## Selecting among crystals that contain silicon by volume per atom

Using r2SCAN in GPAW 26.7.0, we calculate the volume per atom of 11 crystals that contain silicon one by one until a value of 11.035 Å³, within 0.500 Å³, is found. Below, each candidate is listed with its known mean atomic mass.

```
candidate           mean atomic mass (u)
TiSi2C3 (P3m1)                     23.34
Ti2AlSi2Ge (C2)                    41.92
Si7Ge3Pb2 (Cm)                     69.07
TaNiSi2 (I4/mmm)                   73.95
MoSi2 (fluorite)                   50.71
SiGe2 (P3m1)                       57.78
NiRuSiGe (Pmn2_1)                  65.12
SiGe3 (P6_3mc)                     61.49
SiPb (I-4m2)                      117.64
CdCu2SiO4 (Pmn2_1)                 41.45
Ti2SiGe3 (C2)                      56.95
```

For crystals that contain silicon, earlier results indicate that the volume per atom is mostly larger where the mean atomic mass is higher. This trend guides the search. For Ti2AlSi2Ge, the first candidate, the volume per atom comes out as 15.048 Å³. This is above the target, so a crystal with a lower mean atomic mass is next: TiSi2C3, with 23.34 u. It gives 11.289 Å³. This crystal meets the target, and no further candidates are examined.